This search goes through 16 crystals of two elements to find a minimum direct gap of 1.06 eV, within 0.20 eV. We calculate the minimum direct gap with AM05 in SIESTA for one crystal at a time. PBEsol provides the relaxed crystal structures that these calculations start from.

The table below lists the mean atomic mass of each candidate, which is already known:

| candidate | structure | mean atomic mass (u) |
|---|---|---|
| ZrO2 | Pnma | 41.07 |
| Ta2O5 | Pmmn | 63.13 |
| SiO2 | P4_32_12 | 20.03 |
| SiO2 | Pna2_1 | 20.03 |
| AlSb | wurtzite | 74.37 |
| SiS2 | I-42d | 30.74 |
| SiO2 | P6_222 | 20.03 |
| Sb3N5 | Cmcm | 54.41 |
| Ga2O3 | R-3c | 37.49 |
| Si9Sn | Imm2 | 37.15 |
| Si9Ge5 | R3m | 43.99 |
| TiO2 | P4_2/mnm | 26.62 |
| Si3Ge5 | Pm | 55.93 |
| SiO2 | P3_221 | 20.03 |
| GeO2 | rutile | 34.88 |
| SiO2 | C2/c | 20.03 |

Earlier results for crystals of two elements show that those with a higher mean atomic mass mostly have a smaller minimum direct gap, and this guides the choice of the next candidate.

For SiO2 (P4_32_12), the first candidate, the calculated minimum direct gap is 5.75 eV. This is too high, so the next candidate has a higher mean atomic mass: Sb3N5, with 54.41 u. It gives 0.16 eV. A linear estimate from the last two results points to a mean atomic mass near 48.87 u. The closest remaining candidate is Si9Ge5 (43.99 u), which yields 0.97 eV. The search ends with Si9Ge5, whose value of 0.97 eV meets the target. In total it needs three runs.